**Selecting among crystals of space group R-3m by mean nearest-neighbour distance**

Among 10 crystals of space group R-3m, one with a mean nearest-neighbour distance of 1.9817 Å, within 0.0400 Å, is sought. Calculations use PBEsol in VASP, one candidate per run.

Known mean atomic mass for all candidates is listed below.

```
candidate   mean atomic mass (u)
NaMoO2                        38
Li6LaSc                       28
SnSiO4                        35
Li2Ni3SbO8                    31
BaCaF4                        42
Ge2TeSe                       88
Co3Ru2Si10                    44
TaB2                          68
Sr2Zn4InTl                    94
GdLuTe2                      147
```

In earlier results for crystals of space group R-3m, the mean atomic mass and the mean nearest-neighbour distance mostly rise together. A candidate with a higher mean atomic mass is therefore expected to have a larger mean nearest-neighbour distance.

Candidate one, Li2Ni3SbO8, yields 1.9247 Å. The value is too low. SnSiO4, whose mean atomic mass is higher at 35 u, gives 1.6877 Å. SnSiO4 does not follow the rule of thumb. Its result moved away from the target, so mean atomic mass alone does not decide. TaB2 follows, chosen for its higher mean atomic mass of 68 u. Result: 1.9541 Å. This is close enough to 1.9817 Å. The crystal sought has been found after three runs.